### Tuning the density of ZnCdSeS (P3m1) through the biaxial strain in the (0001) plane

Which biaxial strain in the (0001) plane puts the density of ZnCdSeS (P3m1) at 4.86 g/cm³, allowing 0.01 g/cm³ either way? Runs with CHGNet 0.3.0 in the chgnet package provide the answer. Runs were possible at a fixed set of values, namely -1, 0, +1 and +2 %.

The first run, at 0 %, gives 4.81 g/cm³. A known effect guides the next step: stretching a crystal usually lowers its density. The value so far is too low. So the search moves to -1 %. That run gives 4.86 g/cm³. This result is close enough to the target of 4.86 g/cm³. The search is over after two runs.